The search covers 12 crystals that contain cobalt. Target: a density of 4.56 g/cm³, within 0.30 g/cm³. Each candidate is calculated in turn, with PBE in GPAW.

Each candidate's mean atomic mass is listed below. No calculation is needed for it.

```
candidate	structure	mean atomic mass (u)
AlGa3Co4	Im-3m	59.0
ZrCo3B2	P6/mmm	48.3
Co2PtRh	Cmmm	104.0
SrCoSO	Pmmm	48.7
CoAuPb4	I422	180.8
FeCoF4	Cmmm	31.8
CoNiSiGe	Pmc2_1	54.6
TiFeCoCu	P4mm	56.5
TiTaCo2Si2	P2_1/m	67.1
Al3In3Co2CuAu	Pm	80.4
Ta4CoNi3Si4	Pm	89.3
AlCo2Cu	P-6m2	52.1
```

The choice is guided by earlier results for crystals that contain cobalt. There, a higher mean atomic mass usually means a higher density.

The opening candidate, AlGa3Co4, yields 8.18 g/cm³. That is too high. The next candidate has a lower mean atomic mass: ZrCo3B2, at 48.3 u. It gives 7.73 g/cm³. The result exceeds the target. So the search moves to a lower mean atomic mass, picking FeCoF4 (31.8 u). The result is 4.30 g/cm³. This is the crystal sought. The search ends.